At which biaxial strain in the (100) plane does the effective hole mass of NaLiAl2O4 (Pc) reach 2.976 mₑ, within 0.020 mₑ? Calculations with PBE in Quantum ESPRESSO 7.5 are used to find it. The available settings are -2, -1, 0 and +1 %, and runs at any other setting are not possible.

The first run, at -1 %, gives 3.064 mₑ. Since one run cannot show the direction, and the value is above the target, the next run is at +1 %. It yields 2.843 mₑ. A linear estimate from the last two runs puts the target near -0.2 %. The next run is at 0 %, the closest setting available, and gives 2.962 mₑ. This is within the tolerance, and the search ends after three runs.